For 11 crystals of space group Pmc2_1, the task is to find one whose density equals 6.77 g/cm³ within 0.20 g/cm³, by calculating the density of single candidates in the unnamed code with PBEsol.

The candidates and their previously known mean atomic masses are as follows.

\begin{tabular}{lr}
\hline
candidate & mean atomic mass (u) \\
\hline
Pd2SiGe & 78.39 \\
HfTiSi2 & 70.63 \\
Na2SrCdSb2 & 81.59 \\
ZrHfSiC & 77.45 \\
Zr2SiC & 55.64 \\
TiVO4 & 27.13 \\
ZnCdSnO4 & 51.50 \\
Hf2SiC & 99.27 \\
Nb2SiC & 56.48 \\
Ti2SiC & 33.96 \\
HfPdSi2 & 85.27 \\
\hline
\end{tabular}

In earlier results for crystals of space group Pmc2_1, the mean atomic mass and the density mostly rise together: a higher mean atomic mass goes with a higher density. This trend is used in selecting the next candidate.

The search begins with Pd2SiGe, giving 8.57 g/cm³. As the last result is too high, Nb2SiC, with a lower mean atomic mass (56.48 u), was calculated next and gave 6.83 g/cm³. The search concludes with Nb2SiC, for which 6.83 g/cm³ is obtained, within tolerance of the target.